Here we search 10 crystals of space group I-4 for a volume per atom of 22.8 Å³ within 0.3 Å³. We run r2SCAN calculations in VASP, one candidate after the other.

To guide the search we use the mean atomic mass, already known for each candidate and listed below.

```
candidate   mean atomic mass (u)
Al4SeC2S                   30.37
In2CuAuS4                  77.30
AlTlAg2S4                  71.92
TiSnS4                     49.14
Ga2CuAuS4                  66.03
Be4HgTe5                   87.46
Al2CuAuS4                  55.34
Cd2GeSnAs4                 89.48
Cu2HgGeTe4                113.84
Al2HgS4                    54.68
```

For crystals of space group I-4, earlier results give a useful rule: the mean atomic mass and the volume per atom mostly rise together, so a higher mean atomic mass points to a larger volume per atom. We let this guide the search.

1. We begin with Cu2HgGeTe4, which gives 28.8 Å³.
2. Too high. We therefore choose In2CuAuS4, with a lower mean atomic mass of 77.30 u, and obtain 22.6 Å³.

That is within the tolerance, so this crystal is the one we wanted.